### Finding a crystal with a given formation energy among crystals that contain lanthanum

Calculations with PBEsol in VASP are used to search 12 crystals that contain lanthanum. The target is a formation energy of -0.48 eV/atom, with a tolerance of 0.10 eV/atom. One candidate is calculated at a time. Earlier calculations give the volume per atom for every candidate. The following table lists them.

| candidate | volume per atom (Å³) |
|---|---|
| SrLa3 (Cu3Au type) | 37.165 |
| La6InHgC2 (P4/mmm) | 27.259 |
| La2CrNiO6 (R-3) | 11.343 |
| KLaF4 (P-6m2) | 13.589 |
| La8Se (P-62m) | 32.495 |
| LaAg3Si2 (P6/mmm) | 19.045 |
| LaLu2YB16 (Pm) | 10.032 |
| LaSc6InN8 (C2/m) | 12.310 |
| La2PdSi6 (Amm2) | 19.851 |
| LaMg2Pd9 (R-3m) | 17.213 |
| BaLa2Zr (P-6m2) | 33.280 |
| La2O3 (R-3c) | 17.113 |

Earlier results for crystals that contain lanthanum show a pattern. Those with a larger volume per atom mostly have a higher formation energy. This guides the choice of candidates.

We begin with SrLa3. The result is 0.14 eV/atom. The result lies above the target. We therefore turn to a crystal with a smaller volume per atom: BaLa2Zr, at 33.280 Å³. Its value is 0.23 eV/atom. The result for BaLa2Zr moved away from the target, against the rule of thumb. The volume per atom is not all that counts. The search continues. To bring the result down, we pick a crystal with a smaller volume per atom, namely La6InHgC2 at 27.259 Å³. The calculation gives -0.28 eV/atom. The value is too high. A smaller volume per atom is called for, so La2PdSi6 comes next (19.851 Å³). The result is -0.54 eV/atom. This crystal meets the requirement, and the search ends.